**Searching crystals of space group R3m for a target density**

We search 12 crystals of space group R3m for one with a density of 4.505 g/cm³, within 0.100 g/cm³. Each candidate is calculated in turn with PET-MAD-S 1.6 in UPET 0.3.1. The known mean atomic mass of each candidate is given in the following table.

| candidate | mean atomic mass (u) |
|---|---|
| HgCdSe2 | 118 |
| K4HgAsP | 66 |
| Al2In2SbAs5 | 78 |
| AlIn6P7 | 67 |
| Al2In3Sb3As2 | 91 |
| Li4CuAgBi2 | 77 |
| ZnRuP2 | 57 |
| InAlN2 | 42 |
| GaInSb2 | 107 |
| In5As4P | 90 |
| TaSi8SnC10 | 32 |
| MgCdS2 | 50 |

For crystals of space group R3m, earlier results suggest that the mean atomic mass and the density tend to rise together. That helps in choosing which candidate to try. The search begins with HgCdSe2. Its calculated density is 6.667 g/cm³. This is too high, so we go to a crystal with a lower mean atomic mass: AlIn6P7, whose mean atomic mass is 67 u. It gives 4.437 g/cm³. The search ends here, since this crystal is the one sought.